Which of 10 crystals of two elements has a density of 10.404 g/cm³, to within 0.300 g/cm³? Calculations with r2SCAN in VASP, one candidate at a time, answer this.

For every candidate, the mean atomic mass is known in advance and is listed below.

| candidate | structure | mean atomic mass (u) |
|---|---|---|
| TaAl | Cmmm | 104 |
| ZrN | rock salt | 53 |
| AlP2 | P6/mmm | 30 |
| NaPb5 | P-42_1m | 176 |
| Hf2Mo | I4/mmm | 151 |
| ZrCo3 | Cu3Au type | 67 |
| KS | NiAs type | 36 |
| ZrO2 | Pbca | 41 |
| TaNb3 | Fm-3m | 115 |
| SnO2 | Pccn | 50 |

The choice is guided by earlier results for crystals of two elements, in which candidates with a higher mean atomic mass mostly have a higher density.

A first calculation, for ZrO2, yields a density of 5.100 g/cm³.

The value falls short of the target, which points to a higher mean atomic mass. The next candidate is TaAl, with 104 u, giving 10.434 g/cm³.

That matches the target of 10.404 g/cm³, and the search stops after two runs.